**Finding the pressure at which Sr3Hf2SnO9 (P4/mmm) reaches a set lattice parameter c**

Question: which pressure gives Sr3Hf2SnO9 (P4/mmm) a lattice parameter c of 12.1070 Å, within 0.0080 Å? It is answered by runs with PET-OMat-S+D3(BJ) in UPET 0.3.1. At settings other than 0, 2.5, 5 and 7.5 GPa, no runs are possible.

A first calculation at 0 GPa yields 12.2803 Å. So far the result is too high, and pressure usually shortens the lattice parameters. This points to 2.5 GPa as the next setting. It gives 12.2202 Å. Next comes 7.5 GPa, the available setting nearest to 7.2 GPa, where a straight line through the last two runs reaches the target. It gives 12.1114 Å. That result is close enough to the target of 12.1070 Å, and the search stops after three runs.